Ni3RuSiGe3 (Pm) and the biaxial strain in the (001) plane needed for a target density

We look for the biaxial strain in the (001) plane that brings the density of Ni3RuSiGe3 (Pm) to 7.910 g/cm³, within 0.020 g/cm³, using PBE calculations in SIESTA 5.4.2. Only the settings -2.4, -1.2, 0, +1.2 and +2.4 % are available for calculation.

At 0 %, the calculation returns 7.827 g/cm³.

So far the result is too low, and physics points the way: stretching a crystal usually lowers its density. The search therefore tries -1.2 % and obtains 7.923 g/cm³.

That is within the tolerance, so the search stops here.